The question is which biaxial strain in the (110) plane brings the density of SrZrPt4 (F-43m) to 14.35 g/cm³ within 0.01 g/cm³. It is answered by runs with PET-MAD-S 1.6 in UPET. Results can be obtained at -0.75, 0, +0.75 and +1.5 % only.

The first run, at 0 %, gives 14.30 g/cm³.

So far the value is too low. It is known that stretching a crystal usually lowers its density. This points to −0.75 % as the next setting. The result is 14.35 g/cm³.

This is within the tolerance of the target. The search ends with two runs in total.